Calculations with PBEsol in VASP, one candidate at a time, are to find which of 16 crystals of space group P4/nmm has an effective hole mass of 2.5 mₑ within 0.1 mₑ. The minimum direct gap of each candidate, known from earlier calculations, is listed below.

\begin{tabular}{lr}
\hline
candidate & minimum direct gap (eV) \\
\hline
BaSrHfSnO6 & 2.47 \\
SrCdF4 & 3.82 \\
CaLiSb & 0.75 \\
BaAuTeF & 0.62 \\
BaAgTeF & 1.57 \\
BaCuTeF & 0.86 \\
NaCaSb & 1.30 \\
BaLiTeF & 2.55 \\
RbCdP & 0.57 \\
SrZnAsF & 0.67 \\
SrAgSF & 1.22 \\
NaCaAs & 1.27 \\
BaZrN2 & 0.94 \\
RbTlO & 1.02 \\
CsNaSe & 1.51 \\
ZrSO & 0.60 \\
\hline
\end{tabular}

For crystals of space group P4/nmm, earlier results show that a larger minimum direct gap mostly goes with a larger effective hole mass, and this guides the choice. First, SrZnAsF is calculated, giving 0.3 mₑ. This result is too low, so a crystal with a larger minimum direct gap is taken next: SrCdF4, with a minimum direct gap of 3.82 eV. It gives 2.5 mₑ. This crystal matches the target, and the search ends here.